# Determination of the strain along [001] under uniaxial stress yielding a specified density for W2C (Pbcn)

The question is at which strain along [001] under uniaxial stress the density of W2C (Pbcn) comes to 16.87 g/cm³, within 0.01 g/cm³. It was answered by calculations with PBEsol using VASP 6.6.1. The settings available for the runs are limited to 0, +0.8, +1.6 and +2.4 %.

Initially, a value of 16.93 g/cm³ was obtained at +1.6 %. Because stretching a crystal usually lowers its density, a value that is too high indicates on which side the next setting should lie. Accordingly, +2.4 % was tried, with a result of 16.87 g/cm³. With this, the target was reached to within the tolerance after two runs in total.